In this example, runs with RPBE+D3 in GPAW 26.7.0 are made at different settings of share of In replaced by Al until the band gap of GaIn3As3P (Pm) lies within 0.03 eV of 0.95 eV. The structures used here come from an earlier relaxation with PBEsol. Runs can be carried out at 33.3, 50, 83.3 and 100 %, and at no other setting.

The search starts at 83.3 %. The result there is 1.37 eV. This is too high. One run does not show which direction to take, so a second run is made at 33.3 %, giving 0.68 eV. A straight line through the last two points puts the target near 53 %. We run at 50 %, the nearest available setting, and obtain 0.94 eV. This agrees with the target of 0.95 eV to within the tolerance, which ends the search after three runs.